Among 12 crystals that contain ruthenium, I looked for one with a volume per atom of 14.1 Å³, within 0.2 Å³. I calculated the volume per atom with SevenNet-0 in SevenNet, one candidate at a time.

The table below gives the known mean atomic mass of every candidate.

| candidate | mean atomic mass (u) |
|---|---|
| Co2PtRuSi8 (R3m) | 53.2 |
| TiIrRu2O8 (P2/m) | 47.5 |
| NbRu (R-3m) | 97.0 |
| Nb3RuO8 (R-3) | 42.3 |
| Al3Co2CuRu2 (P2/m) | 58.1 |
| NiRuSiGe (Pmn2_1) | 65.1 |
| ScGa2Ru (Heusler) | 71.4 |
| Al4Co3Ru (P4/mmm) | 48.2 |
| CoNiRuGe6 (P3m1) | 72.7 |
| La2AlRuO6 (R-3) | 50.2 |
| BaSrZrRuO6 (Pmmm) | 51.3 |
| TiNb3Ru4 (P4/mmm) | 91.4 |

In my earlier results for crystals that contain ruthenium, those with a higher mean atomic mass mostly also have a larger volume per atom. I used this to guide the choice, but only within crystals that contain ruthenium.

For the first candidate, TiNb3Ru4, I obtained 15.8 Å³. Too high. I picked CoNiRuGe6 next, with a lower mean atomic mass of 72.7 u, and obtained 16.1 Å³. Against the rule of thumb, CoNiRuGe6 took the value further from the target. The mean atomic mass evidently does not decide everything, but I continued the search. To bring the value down, I turned to a crystal with a lower mean atomic mass. That was Co2PtRuSi8, at 53.2 u, which gave 14.2 Å³. The value is close enough to 14.1 Å³, so this crystal is the one I wanted, found after three runs.